Among 10 crystals of four elements, we seek a crystal whose degree of spin polarisation near the Fermi level equals 57.4 % to within 2.0 %. Candidates are calculated one after the other with AM05, using VASP.

The mean nearest-neighbour distance of each candidate is known from earlier calculations and is listed in the following table.

| candidate | mean nearest-neighbour distance (Å) |
|---|---|
| AlCoAgPt (F-43m) | 2.62 |
| CrInCN (P4/mmm) | 2.22 |
| K2FeCuH6 (P4/mmm) | 1.85 |
| FeCoNi5Pd (P4/mmm) | 2.46 |
| K2FeAgH6 (P4/mmm) | 1.91 |
| K2FeAuH6 (P4/mmm) | 1.90 |
| MnFeNi5Pd (P4/mmm) | 2.49 |
| MnFeNiPt (Pmmm) | 2.56 |
| MnNiPdPt (Pmmm) | 2.63 |
| TiNbAl2Co4 (P4/mmm) | 2.52 |

Within crystals of four elements, those with a larger mean nearest-neighbour distance have in earlier results mostly shown a lower degree of spin polarisation near the Fermi level. The next candidate is chosen with this in mind.

Starting with MnNiPdPt, one obtains 9.2 %. The value lies below the target. Choosing a smaller mean nearest-neighbour distance, the next candidate is K2FeAgH6 at 1.91 Å, giving 81.5 %. A linear estimate from the last two results puts the target near a mean nearest-neighbour distance of 2.15 Å. The closest remaining candidate is CrInCN, with 2.22 Å, which yields 57.7 %. Since this crystal matches the target of 57.4 %, the search concludes with it.